Which of 8 crystals of space group Imm2 that contain oxygen has a formation energy of −2.9167 eV/atom, within 0.0400 eV/atom? To find out, we calculate the formation energy for one candidate after another with LDA in the unnamed plane-wave code.

We start from the mean nearest-neighbour distance of each candidate, which earlier calculations provide, as shown in the following table.

```
candidate  mean nearest-neighbour distance (Å)
ZrSiGe2O8                                 1.84
BaSrRu2O6                                 2.08
BaRu2PbO6                                 2.08
TiV2RuO8                                  1.84
ZrTiV2O8                                  1.88
TiNbV2O8                                  1.90
HfTiV2O8                                  1.88
BaCaRu2O6                                 2.05
```

For crystals of space group Imm2 that contain oxygen, earlier results suggest that the mean nearest-neighbour distance and the formation energy mostly rise together, so those with a larger mean nearest-neighbour distance tend to have a higher formation energy. This guides the choice. Starting with BaSrRu2O6, the formation energy is −2.1309 eV/atom. That is too high, so a crystal with a smaller mean nearest-neighbour distance is next: TiNbV2O8, whose mean nearest-neighbour distance is 1.90 Å. It gives −2.9394 eV/atom. This crystal therefore fulfils the search, which ends after two runs.